Using PBE in GPAW, the thickness of a film with (010) faces was adjusted from run to run to bring the mean nearest-neighbour distance of TaNbAsP (Imm2) to 2.459 Å, within 0.004 Å. The available settings are limited to 3.4, 5.1, 6.8 and 8.5 Å.

Starting at 5.1 Å, the value obtained is 2.520 Å. The value is above the target. With only one point the direction is unclear, so 8.5 Å is tried next, giving 2.531 Å.

Reversing direction, the next calculation is at 3.4 Å. It gives 2.458 Å. The result falls within the tolerance, which completes the search.